One at a time, 11 crystals of 5 elements are calculated with rSCAN in VASP until one reaches a band gap of 2.52 eV, within 0.10 eV. Structures come from a prior relaxation with PBE. The table lists the known mean atomic mass of each candidate.

| candidate | structure | mean atomic mass (u) |
|---|---|---|
| KNaNbSbO6 | Pmmm | 37 |
| Mg2In2CdSiO8 | Cm | 39 |
| Zn3GeTeSe2S | Pm | 73 |
| SrCaZr2Nb4O16 | C2 | 39 |
| BaSrTiSnO6 | Pmmm | 49 |
| Zn3AlGa2Tl3O12 | Cm | 56 |
| Fe2CoNiPt3Rh | Pmm2 | 115 |
| LiFe3Co3Si2Ge2 | R3m | 50 |
| NaLiMg2V2O8 | Amm2 | 22 |
| ScAl2GaB2N6 | Cm | 23 |
| MgZn3TeSe2S | Pm | 67 |

For crystals of 5 elements, earlier results show mean atomic mass and band gap mostly moving in opposite directions. A higher mean atomic mass therefore points to a smaller band gap.

1. Candidate one is MgZn3TeSe2S, at 1.04 eV.
2. This is too low, so the next candidate has a lower mean atomic mass: KNaNbSbO6, at 37 u. It gives 1.80 eV.
3. The value falls short of the target, which points to a lower mean atomic mass. ScAl2GaB2N6, with 23 u, gives 2.51 eV.

This crystal fits the target, and no further candidates are needed.